Calculations with PBEsol in VASP were used to find the share of Cu replaced by Ag that brought the volume per atom of CdCu2SnSe4 (I-42m) to 25.49 Å³, within 0.20 Å³. Runs were possible only at 0, 25, 50, 75 and 100 %.

Run 1 was made at 0 % and gave 24.09 Å³.

The result of the first run, made at an end of the range of settings, was too low. That left only the settings on one side. 50 % was tried next and gave 25.60 Å³.

That met the target within the tolerance. The search was closed after two runs.